Reaching a target strain normal to the plane in CdHgI2Br2 (P-4m2) by adjusting the biaxial strain in the (001) plane

Which biaxial strain in the (001) plane gives CdHgI2Br2 (P-4m2) a strain normal to the plane of 4.26 %, within 0.50 %? Calculations with PBE+D3(BJ), carried out in VASP, settle this. Runs can be carried out at -3, -1.5, +1.5 and +3 %, and at no other setting.

The first setting tried is -1.5 %. It gives 2.27 %. The value so far is too low. It is known that a crystal that is stretched in a plane usually gets thinner across it. The next run therefore uses -3 %, which gives 4.40 %.

This result is within the tolerance. No further run is needed. Between the runs, the value would equal 4.26 % at roughly -2.90 %.